At what pressure does the bulk modulus of MoSi2 (I4/mmm) come to 227.00 GPa (within 1.00 GPa)? To find out, we ran PET-OMAD-S calculations in UPET 0.3.1. Runs can only be done at the following settings: 0, 1.5, 3, 4.5 and 6 GPa.

The first result, at 0 GPa, is 200.86 GPa. With the first run at one end of the range and its value too low, the remaining choices all lie on one side. Running 1.5 GPa gives 207.40 GPa. A straight line through the last two runs reaches the target at about 6.0 GPa. The nearest available setting is 6 GPa, which gives 227.30 GPa. This is close enough to the target of 227.00 GPa, which ends the search after three runs.